**Minimum direct gap of Sb4Te2SeS3 (single layer) as a function of strain along a shortest lattice vector under uniaxial stress**

The minimum direct gap of Sb4Te2SeS3 (single layer) depends on the strain along a shortest lattice vector under uniaxial stress. The setting at which it reaches 0.941 eV, within 0.008 eV, is located here by calculations with PBEsol in the unnamed plane-wave code. Only the settings 0, +1, +2 and +4 % are accessible to calculation.

At 0 %, the starting point, the result is 0.977 eV. The search began at a setting at the edge of the range, where the value proved too high. This leaves settings on a single side, of which +1 % comes next. Its result is 0.940 eV. It agrees with the target of 0.941 eV within the tolerance, which concludes the search. An interpolation between the runs places the exact value of 0.941 eV at approximately +0.97 %.